For NaMn2InTe4 (I-42m), we search for the strain along [110] under uniaxial stress at which the volume per atom equals 34.96 Å³ within 0.01 Å³. All runs use PBE in VASP 6.6.1. The set of possible settings consists of 0, +1.5, +3 and +4.5 % and nothing in between.

A first run at 0 % returns 34.70 Å³. The current result is too low. We use the fact that stretching a crystal usually gives it more volume and choose +3 % as the next setting. This run gives 34.90 Å³. The last two runs, joined by a straight line, reach the target near +3.9 %. The run at +4.5 %, the nearest setting, returns 34.96 Å³. We accept this result, since it falls within the tolerance around the target 34.96 Å³. The search ends after three runs.